Which of 12 crystals that contain oxygen has a shear modulus of 31.0 GPa, within 1.0 GPa? To find out, the shear modulus is calculated with SevenNet-0 in SevenNet, one candidate at a time. Previous calculations supply the starting point here, namely the volume per atom of each candidate:

| candidate | volume per atom (Å³) |
|---|---|
| Na3LiTa4O12 (R32) | 11.9 |
| SrCaCo2O4 (I4/mmm) | 13.1 |
| Mg6ZnCd3O10 (Pm) | 10.9 |
| Sr2ZrPbO6 (P4mm) | 15.4 |
| Mg2HfGeO6 (R3) | 10.9 |
| Mg5Cu2O7 (I4/mmm) | 9.6 |
| NbO2 (rutile) | 12.2 |
| MgZn3Cd2O6 (R3) | 13.8 |
| AlBi3O6 (R3) | 14.4 |
| Sc2SeSO (P6_3mc) | 18.2 |
| ZnCdSiO4 (Imma) | 11.4 |
| Ca2ZnCl2O2 (I4/mmm) | 16.8 |

Past results for crystals that contain oxygen suggest that a larger volume per atom mostly comes with a lower shear modulus. The search leans on that tendency when picking candidates. The first candidate is AlBi3O6, and its shear modulus comes out at 15.9 GPa. The value lies below the target. A smaller volume per atom is needed, and NbO2, with 12.2 Å³, gives 68.4 GPa. On a linear estimate from the last two results, the target lies at a volume per atom near 13.8 Å³. MgZn3Cd2O6, with 13.8 Å³, is the closest of the remaining crystals and gives 31.1 GPa. The result sits close enough to the target to settle the matter, and the search ends with this crystal after three runs.